This entry records the search for the biaxial strain in the (0001) plane at which the volume per atom of Zr4HfO10 (R-3m) reaches 10.721 Å³, within 0.020 Å³. Each run is a PET-OMAD-S calculation performed in UPET 0.3.1. Calculations are available only at the following settings: -1, 0, +1 and +2 %.

A first calculation at −1 % returns 10.671 Å³.

So far the result is too low. It is known that stretching a crystal usually gives it more volume. The search therefore moves to 0 %, which yields 10.761 Å³.

The search ends without a setting that satisfies the tolerance. The results for −1 % and 0 %, which are adjacent among the available settings, bracket the target of 10.721 Å³, yet both fall outside the tolerance. The nearest result is 10.761 Å³, at 0 %. A straight line between the two points meets the target at approximately −0.4 %.